Calculations with optB88-vdW in SIESTA 5.4.2 were used to locate the thickness of a film with (11-20) faces at which the surface energy of Si3C (P3m1) came to 1.146 J/m², within 0.020 J/m². Only the settings 5.1, 6.8, 8.4 and 10.1 Å were available for the calculations.

The first run, at 8.4 Å, gave 0.830 J/m².

With the value below the target and only one run available, the direction was unknown. A second run at 5.1 Å gave 1.158 J/m². This value fell within the tolerance, so the search was concluded after two runs.